Using tblite with GFN1-xTB, we determine the biaxial strain in the (001) plane at which the mean nearest-neighbour distance of In6AsP5 (C222) comes to 2.573 Å, allowing a tolerance of 0.002 Å. Runs are limited to -2.4, -1.2, 0, +1.2 and +2.4 %, and no intermediate settings are available.

At 0 %, the starting point, the result is 2.587 Å.

Physically, stretching a crystal usually moves its atoms apart. As the value so far is too high, the next run was made with −2.4 %, which yields 2.573 Å. With this, the target of 2.573 Å is met within the tolerance, and the search stops here.